Our question is simple to state: what biaxial strain in the (001) plane brings the density of CaNi2O4 (I4_1/a) to 4.69 g/cm³, to within 0.01 g/cm³? Calculations with MACE-MPA-0 in MACE will tell us. Runs are available at 0, +1.2, +2.4 and +3.6 % and at no other settings.

To begin, we try +1.2 %. The result is 4.61 g/cm³.

A value that is too low can be corrected with some basic physics: stretching a crystal usually lowers its density. So we move to 0 %. This gives 4.68 g/cm³. That is within the tolerance, and no further runs are needed.